Question: which of 9 crystals that contain nitrogen reaches a minimum direct gap of 4.656 eV, to within 0.080 eV? Candidates are run one after another with HSE06 in VASP. Earlier calculations have already provided the mean nearest-neighbour distance for all candidates. They are:

| candidate | structure | mean nearest-neighbour distance (Å) |
|---|---|---|
| CaHfN2 | R-3m | 2.2889 |
| Sc2GaInN4 | P4mm | 2.1591 |
| ZnCN2 | R-3m | 1.4653 |
| B2PN | P-4m2 | 1.7271 |
| Li2SnN2 | P-3m1 | 2.0882 |
| CdCN2 | R-3m | 1.5159 |
| SrHfN2 | R-3m | 2.3398 |
| MgHfN2 | R-3m | 2.2093 |
| MgWN2 | P6_3/mmc | 2.1222 |

In earlier results for crystals that contain nitrogen, the ones with a larger mean nearest-neighbour distance have mostly had a smaller minimum direct gap. We use this to pick the next candidate.

The search begins with Li2SnN2, at 3.585 eV.

Too low. We move to a smaller mean nearest-neighbour distance and try B2PN (1.7271 Å), which gives 1.310 eV.

Against the rule of thumb, B2PN moved the result away from the target. The mean nearest-neighbour distance clearly isn't the whole story, so the search goes on. Since that is too low, we pick ZnCN2, whose mean nearest-neighbour distance is smaller at 1.4653 Å. Its result is 4.700 eV.

That fits, so the search stops with this crystal.